Goal: find the strain along [111] under uniaxial stress at which AlSb (zinc blende) has a phonon-limited hole mobility at 300 K of 612.07 cm²/(V s) within 20.00 cm²/(V s), using PBEsol calculations in Quantum ESPRESSO 7.5. The mobility also draws on other calculations: HSE06 bands from VASP, and GGA electron–phonon couplings from Quantum ESPRESSO. Sampling is restricted to 0, +0.75, +1.5 and +2.25 %, with nothing in between.

A first calculation at +2.25 % returns 948.38 cm²/(V s). With the first run at a limit of the range and its value too high, the remaining choices all lie on one side. The run at +0.75 % yields 604.48 cm²/(V s). This falls within the tolerance, so the search for 612.07 cm²/(V s) ends with two runs. Exactly 612.07 cm²/(V s) would correspond, by interpolation, to about +0.783 %.